Finding the pressure that gives Ni3Cu3Sn2 (Pm) the wanted lattice parameter b

For Ni3Cu3Sn2 (Pm), I'm looking for the pressure that gives a lattice parameter b of 4.290 Å ± 0.004 Å, using MACE-MPA-0 in MACE 0.3.16. The runs are limited to the following settings: 0, 2.5, 5 and 10 GPa.

Starting at 0 GPa gives 4.339 Å. The value so far is too high. Since pressure usually shortens the lattice parameters, the next run goes to 2.5 GPa, which gives 4.314 Å. Drawing a straight line through the last two results puts the target near 4.9 GPa. I ran the nearest setting, 5 GPa, and got 4.292 Å. That is within the tolerance, so the search stops here.